Selecting from crystals that contain niobium by their longitudinal speeds of sound

Among 10 crystals that contain niobium, we look for one whose longitudinal speed of sound comes to 6.34 km/s, allowing 0.07 km/s. The longitudinal speed of sound is obtained with PET-OMAD-S in UPET, candidate by candidate.

Already available for all candidates is the mean atomic mass, listed in the following table.

| candidate | mean atomic mass (u) |
|---|---|
| HfTaNbC3 (I4mm) | 81.40 |
| NbAl2W5 (P-4m2) | 133.26 |
| TiTa2Nb2C5 (Cm) | 65.56 |
| NbRhSi (half-Heusler) | 74.63 |
| Zr3Hf2NbN6 (P3m1) | 67.30 |
| Nb3BC (Pmc2_1) | 60.31 |
| Nb2Mo (I4/mmm) | 93.92 |
| NbMo (Imm2) | 94.43 |
| Nb3W (R-3m) | 115.64 |
| Nb2MoCN2 (P3m1) | 53.63 |

For crystals that contain niobium, earlier results link a higher mean atomic mass to a lower longitudinal speed of sound in most cases. The choice of the next candidate follows this rule.

The search starts with Nb2MoCN2. Its longitudinal speed of sound is 6.53 km/s.

Above the target as it is, this result calls for a crystal with a higher mean atomic mass. The choice falls on Nb3BC, with 60.31 u, which gives 7.33 km/s.

With Nb3BC, the result departs from the target rather than approaching it. This shows that the mean atomic mass is not all that matters, and the search continues. Since the value exceeds the target, the search moves to Nb2Mo, whose mean atomic mass of 93.92 u is higher. Its result is 5.19 km/s.

A linear estimate from the two latest results places the target near a mean atomic mass of 75.86 u. Among the remaining candidates, NbRhSi (74.63 u) is closest, and its result is 6.30 km/s.

Here the target of 6.34 km/s is met, and the crystal in question has been found after four runs.